In this exercise, the band gap of 10 crystals that contain magnesium is calculated one candidate at a time, using PBEsol in GPAW, until one comes within 0.080 eV of 1.936 eV. Earlier calculations have already provided the mean nearest-neighbour distance for all the candidates, which are listed here.

```
candidate,structure,mean nearest-neighbour distance (Å)
Mg2SeS,Pmmn,2.613
CaMg2PN,P4/mmm,2.314
Mg5Zn3O8,I4/mmm,2.111
Mg2PBr,R3m,2.492
Mg2Zn3HgS6,P3m1,2.367
La2Mg5Cd3,C222,2.943
MgPt,R-3m,2.719
MgZrAlRu,F-43m,2.793
MgSc2V2Cd,Cmmm,2.746
MgPdBi,half-Heusler,2.784
```

Previous work on crystals that contain magnesium shows that a larger mean nearest-neighbour distance mostly comes with a smaller band gap, which gives us a sensible order in which to try the candidates. The first candidate is MgZrAlRu, whose band gap comes out at 0.000 eV. The result is below the target, so we move to a crystal with a smaller mean nearest-neighbour distance. We choose Mg5Zn3O8 (2.111 Å), which gives 1.975 eV. This crystal meets the requirement, so no further candidates need to be checked.